Among 12 crystals of space group P4mm, the one with a net spin moment per atom of 1.049 μB is to be found, to within 0.030 μB. The candidates are calculated one at a time in VASP with LAK. The crystal structures used here had been relaxed beforehand with a different method, PBE. Before the search is started, the known values of density of states near the Fermi level for the candidates are listed, taken from earlier calculations.

\begin{tabular}{lr}
\hline
candidate & DOS within 0.2 eV of the Fermi level (states/eV per atom) \\
\hline
Zr2HfVN4 & 0.279 \\
Co2Cu4PdPt & 0.668 \\
FeNiPtMo & 0.668 \\
La2AlCo2As & 0.667 \\
MnAlNiAg & 0.550 \\
Mn2ZnPt & 0.544 \\
KTaFeBiO6 & 0.275 \\
Fe2Ni3Ag3 & 0.782 \\
Zr2HfCrN4 & 0.291 \\
FeNiPtW & 0.672 \\
TaFeNiPt & 0.792 \\
TiAlCoIr & 0.315 \\
\hline
\end{tabular}

Earlier results for crystals of space group P4mm show that those with a higher density of states near the Fermi level mostly have a larger net spin moment per atom. This is used to guide the choice of the next candidate.

To begin with, the net spin moment per atom of Co2Cu4PdPt is calculated. It is 0.544 μB. A higher density of states near the Fermi level should bring the value up, so Fe2Ni3Ag3 is chosen, with 0.782 states/eV per atom. Its result is 1.087 μB. A lower density of states near the Fermi level should bring the value down, so FeNiPtW is chosen, with 0.672 states/eV per atom. Its result is 1.037 μB. Since the result is close enough to the target, 1.049 μB, this crystal is taken as the answer.